Here is a search problem. Which of these 11 crystals that contain niobium has a formation energy of -1.2378 eV/atom to within 0.0900 eV/atom? We answer it with GPAW 26.7.0 at the PBE level, one candidate after another.

Earlier calculations give the mean nearest-neighbour distance for each candidate, as listed here.

\begin{tabular}{lr}
\hline
candidate & mean nearest-neighbour distance (Å) \\
\hline
Ti2TaNbAl4Ru8 (I4/mmm) & 2.654 \\
NbW7 (C2/m) & 2.759 \\
TiNbPb2O6 (P4/mmm) & 2.157 \\
K2NbSbO6 (Fm-3m) & 2.167 \\
Ti2NbAlRu4 (R-3m) & 2.637 \\
Ta5Nb (Pmmm) & 2.764 \\
NbV2MoS8 (Pmmm) & 2.355 \\
TaNb3N4 (P-6m2) & 2.209 \\
TaNb5N6 (P-6m2) & 2.208 \\
NbAg (Pmma) & 2.776 \\
NbAg3S4 (P-43m) & 2.424 \\
\hline
\end{tabular}

Among crystals that contain niobium, a larger mean nearest-neighbour distance has mostly gone with a higher formation energy in earlier results, which tells us where to look.

Our first calculation is for K2NbSbO6, and it gives a formation energy of -2.0360 eV/atom. Since the result is too low, NbAg3S4 comes next. Its mean nearest-neighbour distance of 2.424 Å is larger. The calculation gives -0.5082 eV/atom. A straight line through the last two results puts the target at a mean nearest-neighbour distance of about 2.301 Å. Of the remaining candidates, NbV2MoS8 comes nearest (2.355 Å), and it gives -0.7046 eV/atom. Too high a result points to a smaller mean nearest-neighbour distance, and TaNb5N6, at 2.208 Å, is calculated next, yielding -1.1338 eV/atom. At this point the exercise has a clear outcome. Following the rule, the wanted crystal should have a mean nearest-neighbour distance from 2.167 Å to 2.208 Å, but no untried candidate lies in that interval. Of the crystals we did compute, TaNb5N6 came nearest, with -1.1338 eV/atom. In all, the search took four runs.